### Searching among films with (110) faces for a wanted electron affinity

Our goal is an electron affinity of 2.639 eV, within 0.090 eV, and the candidates are 8 films with (110) faces. Each is calculated separately with HSE06+D3(BJ) using VASP. The structures used here were not relaxed with the same method but had been relaxed beforehand with r2SCAN.

From earlier calculations, we know the band gap of each candidate. The values are collected in the table below.

<table>
<tr><th>candidate</th><th>crystal structure</th><th>film</th><th>band gap (eV)</th></tr>
<tr><td>Ca2AuN(110)</td><td>Cmcm</td><td>10.3 Å</td><td>0.26</td></tr>
<tr><td>RbKIBr(110)</td><td>P4/mmm</td><td>6.9 Å</td><td>5.09</td></tr>
<tr><td>BeSnAs2(110)</td><td>I-42d</td><td>15.8 Å</td><td>0.96</td></tr>
<tr><td>CdO(110)</td><td>zinc blende</td><td>5.4 Å</td><td>1.92</td></tr>
<tr><td>InAs(110)</td><td>zinc blende</td><td>6.4 Å</td><td>1.09</td></tr>
<tr><td>CdGeAs2(110)</td><td>I-42d</td><td>4.2 Å</td><td>1.55</td></tr>
<tr><td>CdSnAs2(110)</td><td>I-42d</td><td>6.5 Å</td><td>0.88</td></tr>
<tr><td>MgO(110)</td><td>zinc blende</td><td>16.3 Å</td><td>4.49</td></tr>
</table>

For films with (110) faces, earlier results suggest that the band gap and the electron affinity tend to move in opposite directions: a larger band gap mostly comes with a smaller electron affinity. This guides the choice of candidates.

Our first calculation is for RbKIBr(110), and it returns an electron affinity of 1.436 eV.

Because the last value is too low, the next candidate should have a smaller band gap. MgO(110), at 4.49 eV, is chosen and yields 2.166 eV.

That result is too low, so a crystal with a smaller band gap comes next: CdO(110), whose band gap is 1.92 eV. It gives 4.433 eV.

At this point the search comes to an end without finding the crystal it was after. Both the guiding rule and the earlier results indicate a band gap between 1.92 eV and 4.49 eV, but among the candidates not yet tried there is none whose band gap lies between these bounds. The closest of the computed values was that of MgO(110), namely 2.166 eV.